The question is which of 13 crystals of four elements reaches an effective hole mass of 1.67 mₑ within 0.10 mₑ. Calculations with revTPSS in VASP address one candidate at a time.

For each candidate, the band gap is already available from earlier calculations. Values are listed below.

```
candidate    structure  band gap (eV)
Ga3InSbP3           Cm          0.529
Al4SbAsP2           Pm          0.557
MgPbTeSe          P3m1          1.096
Hf2SiGeO8         Imm2          2.413
Al3B2As3P2        Imm2          0.477
Al3In2As3P2       Imm2          1.412
Sr2ZrTiO6       P4/mmm          1.902
CdPbSeS            R3m          0.775
LaScAl2O6        I-42m          3.052
Sc3Ga3WO12          R3          3.265
Mg4SiSnO8         P3m1          2.956
Nb4Fe4SbAs3      P-43m          0.526
Y3AlInN5           R3m          0.982
```

Among crystals of four elements, a larger band gap mostly goes with a larger effective hole mass, according to earlier results. The search uses this. Sc3Ga3WO12 is calculated first: 2.65 mₑ. A candidate with a smaller band gap should bring the value down. The next one is Hf2SiGeO8, whose band gap is 2.413 eV, and it gives 1.68 mₑ. This is the crystal that was sought. The search ends.